The aim is to find the thickness of a film with (010) faces at which the work function of ZrSi (Pnma) comes to 3.54 eV, within 0.01 eV, using PBE calculations in VASP 6.6.1. Calculations can be carried out only at the following settings: 3.8, 5.7, 7.6 and 9.5 Å.

At 9.5 Å, the first run gives 3.51 eV. With the first run at the end of the available range and its result too low, all remaining candidates lie on one side. 7.6 Å is tried next and gives 3.53 eV. This meets the target of 3.54 eV within the tolerance, and no further runs are needed after two runs.